Using SevenNet-0 in SevenNet 0.13.0, we look for the biaxial strain in the (001) plane at which the volume per atom of PdPtSi2 (Pmc2_1) comes to 15.129 Å³, with a tolerance of 0.010 Å³. For this question, the available settings are -3, -2, -1 and 0 %, and we cannot compute any values in between.

At 0 %, our first run yields 15.286 Å³. So far the result is too high. We know that stretching a crystal usually gives it more volume. This points to −2 %, which yields 15.123 Å³. This lies within the tolerance of the target, so the search ends after two runs.